Which strain along [001] under uniaxial stress puts the uniaxial stress of Ti2Al5Ag (P2) where I want it

Question for this entry: at which strain along [001] under uniaxial stress does the uniaxial stress of Ti2Al5Ag (P2) come to 2.29 GPa (within 0.20 GPa)? I answer it with PBEsol runs in VASP. The settings open to me are -2, -1, +1 and +2 %, and nothing else.

First setting tried: -2 %. Result: -2.60 GPa.

Result is too low. From physics, more stretching needs more tensile stress. Next I ran -1 %, and it gave -1.28 GPa.

By a straight line through the last two results, the target lies at about +1.7 %. I ran the nearest setting, +2 %, and got 2.31 GPa.

Good enough: the result is within tolerance, and I made three runs in total.